# Volume per atom of Sc2Ga2InN5 (R-3m) as a function of biaxial strain in the (0001) plane

Which biaxial strain in the (0001) plane gives Sc2Ga2InN5 (R-3m) a volume per atom of 11.48 Å³, within 0.02 Å³? Runs with PBE in Quantum ESPRESSO settle it. Runs are possible only at the following settings: 0, +0.75, +1.5 and +2.25 %.

The first run, at 0 %, gives 11.08 Å³.

The current value is too low. It is known that stretching a crystal usually gives it more volume. This points to +1.5 %, and the run there gives 11.35 Å³.

The last two results, joined by a straight line, hit the target at about +2.22 %. A run at +2.25 %, the nearest setting, gives 11.48 Å³.

Close enough to the target. Search finished after three runs.

For reference, the runs above are listed here in the order they were done.

| strain (%) | volume per atom (Å³) |
|---|---|
| 0 | 11.08 |
| 1.5 | 11.35 |
| 2.25 | 11.48 |